Finding the pressure that gives YCuSO (Pmm2) a chosen lattice parameter b

The aim is a lattice parameter b of 4.212 Å for YCuSO (Pmm2), within 0.003 Å, and the setting to vary is the pressure. Each run is a PBE calculation in CP2K 2026.2. My calculations are limited to the following settings: 0, 5, 10, 15 and 20 GPa.

My first calculation is at 0 GPa. It gives 4.266 Å.

I have a value that is too high. Because pressure usually shortens the lattice parameters, the next setting to try is 5 GPa, and it yields 4.257 Å.

That moved in the right direction, though not far enough. The next run is at 15 GPa, further on, and gives 4.230 Å.

The linear estimate from the last two runs is about 21.7 GPa. The nearest setting I can use is 20 GPa, and there I obtain 4.214 Å.

This is close enough to the target of 4.212 Å, and the search ends after four runs.

The table below lists all the runs I have just described, in the order in which I made them.

| pressure (GPa) | b (Å) |
|---|---|
| 0 | 4.266 |
| 5 | 4.257 |
| 15 | 4.230 |
| 20 | 4.214 |